At what strain along [110] under uniaxial stress does the mean nearest-neighbour distance of Ni3Pt3Sn2 (P-4m2) come to 2.6740 Å, within 0.0020 Å? To find out, we ran PBEsol calculations in Quantum ESPRESSO 7.5 at several settings. Because runs can only be done at -2.4, -1.6, -0.8 and 0 %, the question has to be settled at one of these settings.

A first run at 0 % comes out at 2.6906 Å.

Our current value is too high. Physics points the way here: stretching a crystal usually moves its atoms apart. Following that, we moved to -0.8 % and obtained 2.6844 Å.

From a straight line through the previous two points, the target should lie at roughly -2.14 %. Running at the nearest setting, -2.4 %, gives 2.6521 Å.

A linear estimate based on the last two runs suggests about -1.32 %, so the next run is at -1.6 %, which comes out at 2.6736 Å.

This lies within the tolerance of the target, so the search ends here, after four runs.

For reference, all of these runs are collected here in the order in which they were made.

| strain (%) | mean nearest-neighbour distance (Å) |
|---|---|
| 0 | 2.6906 |
| -0.8 | 2.6844 |
| -2.4 | 2.6521 |
| -1.6 | 2.6736 |